**Search for the strain along [001] under uniaxial stress that gives BaSnO3 (cubic perovskite) a target mean nearest-neighbour distance**

At which strain along [001] under uniaxial stress does the mean nearest-neighbour distance of BaSnO3 (cubic perovskite) come to 2.261 Å, within 0.001 Å? Calculations with PBE, run in Quantum ESPRESSO 7.5, are used to answer this. Runs can be performed at the following settings only: -1.5, -1, -0.5 and 0 %.

A first run at 0 % gives 2.266 Å.
The value so far is too high. Since stretching a crystal usually moves its atoms apart, −0.5 % was run next. It gave 2.261 Å.
The target is reached within the tolerance, and the search is stopped.